The mean nearest-neighbour distance of InP (zinc blende) depends on the biaxial strain in the (001) plane. Target: 2.535 Å, tolerance 0.001 Å. Each run is a PBEsol calculation in Quantum ESPRESSO. Runs are possible at -1.5, -1, -0.5 and 0 % only.

Run 1 at 0 % gives 2.547 Å.

It is known that stretching a crystal usually moves its atoms apart. The value is too high, so -0.5 % is the next setting. It gives 2.543 Å.

A linear estimate puts the target near -1.50 %. The run at -1.5 %, the nearest available, gives 2.536 Å.

That meets the target of 2.535 Å within the tolerance. No further runs are needed.

Run log, in chronological order:

| strain (%) | mean nearest-neighbour distance (Å) |
|---|---|
| 0 | 2.547 |
| -0.5 | 2.543 |
| -1.5 | 2.536 |